Finding a crystal with a target maximum atomic spin moment among crystals that contain manganese

We search among 12 crystals that contain manganese for a crystal with a maximum atomic spin moment of 3.47 μB, within 0.08 μB. We calculate the maximum atomic spin moment for one candidate at a time with PBE in GPAW.

The table below gives the volume per atom of every candidate from earlier calculations.

```
candidate            volume per atom (Å³)
MnFeNi6 (P4/mmm)                   11.271
MnInAgPd (F-43m)                   17.219
MnTl2CoBr6 (P-3m1)                 30.634
Ba2MnCrO6 (P-3m1)                  13.867
MnNi2Ge2 (Cmcm)                    14.185
Mn2CoAgSb2 (R3m)                   19.096
MnCd2SeS2 (P3m1)                   25.706
Mn2FeIr (Heusler)                  12.732
Mn2Cu2SbAs (P2_1/m)                16.020
ScMn2CuS4 (P4/mmm)                 16.177
Mn2GaAg4Sn (R-3m)                  17.642
MnCdTe2 (P3m1)                     33.829
```

The choice follows a trend from earlier results: among crystals that contain manganese, a larger volume per atom mostly comes with a larger maximum atomic spin moment.

1. Our first calculation, for MnCd2SeS2, gives 4.24 μB.
2. Since the result is too high, the next candidate has a smaller volume per atom. Mn2CoAgSb2 (19.096 Å³) gives 3.74 μB.
3. A straight line through the last two results puts the target at a volume per atom of about 15.527 Å³. Of the remaining candidates, Mn2Cu2SbAs comes closest (16.020 Å³) and gives 3.47 μB.

The value matches the target of 3.47 μB within the tolerance, so this crystal ends the search after three runs.